Among 8 crystals of space group Pmc2_1, we look for one whose density of states near the Fermi level comes to 0.33 states/eV per atom, allowing 0.01 states/eV per atom either way. We calculate the density of states near the Fermi level with PBE in Quantum ESPRESSO 7.5, one crystal at a time. The crystal structures used here were relaxed beforehand with a different method, PBEsol.

The following table gives the mean atomic mass of each candidate. These values are known before the search begins.

| candidate | mean atomic mass (u) |
|---|---|
| ZrPtGe2 | 107.9 |
| HfPtSi2 | 107.4 |
| ZrNiGe2 | 73.8 |
| CrCoAs2 | 65.2 |
| NiPdSi2 | 55.3 |
| CoNiSi2 | 43.4 |
| Ni2SiGe | 54.5 |
| CrRuAs2 | 75.7 |

When we choose among the candidates, a pattern from earlier results helps. In crystals of space group Pmc2_1, those with a higher mean atomic mass mostly also have a higher density of states near the Fermi level.

1. We begin the search with CrCoAs2. The result is 0.65 states/eV per atom.
2. To bring the value down, a crystal with a lower mean atomic mass is needed. CoNiSi2, with a mean atomic mass of 43.4 u, gives 0.33 states/eV per atom.

This falls within the tolerance, so the search is complete after two runs, and this crystal is our answer.